The minimum direct gap of PtS2 (single layer) depends on the biaxial strain in its plane. The setting at which it reaches 1.811 eV, within 0.020 eV, is located here by calculations with PBE in VASP. It should be understood that results can be obtained solely at 0, +1.2, +2.4 and +4.8 %.

The initial run is made at 0 %. It gives 1.890 eV.

The search began at a setting at the edge of the range, where the value proved too high. This leaves settings on a single side, of which +1.2 % comes next. Its result is 1.814 eV. The result is thus close enough to the target, and the search is complete after two runs.